## Which biaxial strain in the (001) plane gives Sn5SeS4 (Immm) the strain normal to the plane we want

At what biaxial strain in the (001) plane does the strain normal to the plane of Sn5SeS4 (Immm) come to 1.73 % (within 0.20 %)? To find out, we ran PET-MAD-S 1.6 calculations in UPET. Only a fixed set of settings is available for runs, namely -2, -1, +1 and +2 %.

At +1 %, the first calculation gives −0.80 %. So far the result is too low. The physics helps here: a crystal that is stretched in a plane usually gets thinner across it. Following that, we go to −2 %, which gives 1.70 %. That lands within the tolerance, so we are done after two runs.